At which share of Ni replaced by Pd does the mean nearest-neighbour distance of Co2Ni3Si10 (Immm) come to 2.31 Å, within a tolerance of 0.01 Å? To answer this, a series of PET-OMat-S calculations was run in UPET 0.3.1. Calculations are available only at 0, 33.3, 66.7 and 100 %, so the answer can be given only in terms of these settings.

The search begins at 33.3 %, where the calculation yields 2.33 Å. This value is above the target, and to find out which way to proceed a second run is made at 0 %, which gives 2.31 Å. The result is thus within the tolerance, which concludes the search after two runs.